# Work function across films that contain strontium

Among 13 films that contain strontium, I searched for one with a work function of 3.81 eV, within 0.07 eV. The calculations used PBEsol in GPAW, one candidate per run.

Each candidate's mean nearest-neighbour distance is known from earlier calculations, as follows:

| candidate | crystal structure | film | mean nearest-neighbour distance (Å) |
|---|---|---|---|
| Sr2Ge(010) | Pnma | 10.2 Å | 3.1084 |
| Sr2Ca2SiGe(100) | Pmn2_1 | 4.9 Å | 2.9329 |
| SrAg2As2(100) | P4/nmm | 11.0 Å | 2.7180 |
| SrCaCdPt2(010) | Imm2 | 5.8 Å | 2.7275 |
| SrNi2As2(101) | I4/mmm | 7.6 Å | 2.4322 |
| SrAl4(100) | I4/mmm | 4.4 Å | 2.8149 |
| SrCu2As2(100) | I4/mmm | 4.1 Å | 2.5210 |
| Sr4BiSb(100) | I4mm | 10.0 Å | 3.3206 |
| SrCo2Ge2(101) | I4/mmm | 11.2 Å | 2.4018 |
| SrGa4(100) | I4/mmm | 4.4 Å | 2.7824 |
| SrZn2N2(110) | P2/m | 5.1 Å | 2.0330 |
| SrGa2CdPd(100) | P4/nmm | 8.8 Å | 2.6813 |
| SrSi2(11-20) | CdI2 type | 4.0 Å | 2.6635 |

For films that contain strontium, earlier results link the two properties in opposite directions. Those with a larger mean nearest-neighbour distance mostly have a smaller work function. I picked candidates on that basis.

I started with SrAg2As2(100), which gives 4.10 eV. Too high, so I picked SrAl4(100), whose mean nearest-neighbour distance is larger at 2.8149 Å. Its result is 3.78 eV. That settles it, after two runs in total.